At which pressure does the lattice parameter c of WMoO4 (Cm) reach 4.9048 Å, within 0.0010 Å? We answer this with PET-OMat-S+D3(BJ) calculations in UPET. Keep in mind that runs can be done at 0, 1.5, 3 and 4.5 GPa and nowhere in between.

The search begins at 0 GPa, which gives 4.9228 Å. So far the result is too high. We know that pressure usually shortens the lattice parameters, so we move to 3 GPa and get 4.9043 Å. That is close enough to 4.9048 Å, so we stop.